Target for FePt (P4/mmm): a strain normal to the plane of -1.74 %, within 0.20 %. I vary the biaxial strain in the (001) plane and calculate each setting with r2SCAN in VASP. Runs are possible at -1.6, -0.8, +0.8 and +1.6 % only, so I have to work with those points.

Run 1, at -1.6 %, gives 1.55 %. The value so far is too high. Since a crystal that is stretched in a plane usually gets thinner across it, I moved to -0.8 %, which gives 0.77 %. A straight line through the last two runs reaches the target at about +1.77 %. The nearest available setting is +1.6 %, which gives -1.73 %. This is close enough to -1.74 %, and the search ends.